Which of 14 films with (100) faces has an ionisation energy of 5.753 eV within 0.100 eV? To answer this, candidates were calculated one after another using LDA as implemented in CP2K. The structures employed here were taken from earlier relaxations performed with PBE. Earlier calculations provide the band gap for every candidate. These values are collected in the following table.

| candidate | crystal structure | film | band gap (eV) |
|---|---|---|---|
| Si3GeC2(100) | Imm2 | 9.7 Å | 0.510 |
| Ge3SnPb2(100) | I-4m2 | 4.5 Å | 0.415 |
| Al2GaIn2Sb5(100) | Imm2 | 9.1 Å | 0.814 |
| Ga2O3(100) | C2/m | 6.1 Å | 1.873 |
| Sc2GeTe3Se(100) | Imm2 | 8.7 Å | 0.517 |
| TiGeO4(100) | Cmmm | 6.5 Å | 2.271 |
| LaAl2BiO6(100) | I-42m | 8.1 Å | 2.149 |
| Ga5AsP4(100) | Imm2 | 7.9 Å | 1.155 |
| ZrTiO4(100) | I-4m2 | 7.8 Å | 2.806 |
| Al3Ga2InSb6(100) | C2 | 6.7 Å | 0.369 |
| Zn3Cd2TeSe4(100) | Imm2 | 4.2 Å | 1.966 |
| YCrO3(100) | Pnma | 11.2 Å | 0.370 |
| Sc3GaN4(100) | I4/mmm | 11.2 Å | 0.817 |
| Zn4CdSe5(100) | I-4m2 | 8.2 Å | 1.513 |

The choice of the next candidate draws on earlier results for films with (100) faces, in which a larger band gap was mostly accompanied by a higher ionisation energy.

The first calculation, for Ge3SnPb2(100), yields an ionisation energy of 4.590 eV.

As the result falls short of the target, we turned to Ga5AsP4(100), whose band gap is larger (1.155 eV). The calculated value is 5.389 eV.

A linear estimate from the two most recent results places the target near a band gap of 1.492 eV. The nearest remaining candidate is Zn4CdSe5(100), with 1.513 eV, which yields 5.744 eV.

Its value matches the target of 5.753 eV within the tolerance, so this is the crystal being looked for.